This example asks at which strain along [100] under uniaxial stress the minimum direct gap of SiGeO4 (Cmmm) equals 5.756 eV, to within 0.009 eV. We answer it by calculations in GPAW 26.7.0 with PBE0@PBE. Before these calculations, the structures had been relaxed with another method, PBEsol. Calculations are available only at the following settings: -1.5, -0.75, 0, +0.75 and +1.5 %.

At 0 %, the first calculation gives 5.804 eV. The value is too high. Since one run cannot tell us in which direction to move, we try a second setting, -0.75 %, and obtain 5.848 eV. If we draw a straight line through the last two results, it meets the target near +0.82 %. We run at +0.75 %, the closest setting available, and obtain 5.759 eV. That is close enough to 5.756 eV, and the search stops after three runs.

All the runs discussed so far appear in the table below, listed in the order they were done.

| strain (%) | minimum direct gap (eV) |
|---|---|
| 0 | 5.804 |
| -0.75 | 5.848 |
| 0.75 | 5.759 |